Finding the share of Te replaced by Se that gives Te (Pm-3m) a chosen lattice parameter a

For Te (Pm-3m), we look for the share of Te replaced by Se at which the lattice parameter a comes to 3.145 Å, within 0.020 Å. Each run is a calculation with r2SCAN in GPAW 26.7.0. Calculations are available only at the following settings: 0, 25, 75 and 100 %.

We start at 0 % and obtain 3.181 Å.

Since the first run already sat at one end of the range of settings and its value was too high, the remaining candidates all lie on one side of it. Of these, 25 % comes next, and it gives 3.095 Å. No available setting meets the target. The neighbouring settings 0 % and 25 % give results on either side of 3.145 Å, yet both fall outside the tolerance. The nearest is 0 %, with 3.181 Å, and linear interpolation between the two places the target at about 10 %.